The question is which strain along [110] under uniaxial stress brings the transverse strain of NbAl3 (I4/mmm) to -0.122 %, within 0.020 %. Calculations with PBEsol in VASP answer it. Runs are available only at -2, -1, +1 and +2 %.

The search begins at +2 %, with a result of -0.244 %. The result so far is too low, and a crystal that is stretched in one direction usually shrinks across it. This points to +1 %, which gives -0.122 %. The target is -0.122 %, and this result is within tolerance. The search ends after two runs.